**Search among crystals of two elements for a target effective hole mass**

The aim was to find which of 13 crystals of two elements had an effective hole mass of 0.624 mₑ, within 0.030 mₑ. The effective hole mass was calculated for one candidate at a time with PBEsol in GPAW.

Earlier calculations had already given the band gap for every candidate. These values are shown in the table.

```
candidate    structure  band gap (eV)
Si5Ge           P2_1/m            0.4
BaSe         rock salt            1.8
Na2Se3          Cmc2_1            0.5
Lu2S3             Pnma            0.4
Ru2Si3            Pbcn            0.5
Nb2O5             Pmm2            1.4
BeO           wurtzite            7.4
Si11Ge5             Pm            0.3
Sc2O3            P-3m1            3.4
ZnSe2             Pa-3            0.7
GeC7                Cm            1.2
Al2Se3            R-3c            1.2
BAs        zinc blende            1.1
```

The choice of candidates followed a trend seen in earlier results for crystals of two elements: where the band gap was larger, the effective hole mass was mostly larger as well.

The search began with BAs, which gave 0.228 mₑ. Below target, so the search moved to a larger band gap: Sc2O3 (3.4 eV) gave 0.791 mₑ. Since the value exceeded the target, BaSe was chosen for its smaller band gap of 1.8 eV. Its result was 0.437 mₑ. The search ended without a match. Based on the results so far and the rule that guided the search, the wanted crystal was expected to have a band gap between 1.8 eV and 3.4 eV, but no untried candidate fell in that range. The closest result was that of Sc2O3, at 0.791 mₑ.